**Finding the strain along [100] under uniaxial stress at which Sr3Ti2SnO9 (P4/mmm) attains a chosen band gap**

At what strain along [100] under uniaxial stress does Sr3Ti2SnO9 (P4/mmm) reach a band gap of 1.787 eV, within 0.004 eV? I addressed this with a series of PBEsol calculations in SIESTA 5.4.2. The crystal structures were relaxed beforehand with PBE. Calculations can be carried out only at the following settings: -2.4, -1.2, 0, +1.2 and +2.4 %.

I began at 0 % and obtained 1.771 eV. The result is too low, but one point cannot show the direction of change, so I added a run at +2.4 %. This gave 1.697 eV. Since the result moved away from the target, I turned to the other side and calculated at -1.2 %, finding 1.778 eV. The value moved toward the target without reaching it. I therefore continued to -2.4 % and obtained 1.789 eV. This lies within the tolerance around the target of 1.787 eV, so I ended the search after four runs. If I interpolate between the runs, I obtain about -2.18 % as the setting giving exactly 1.787 eV.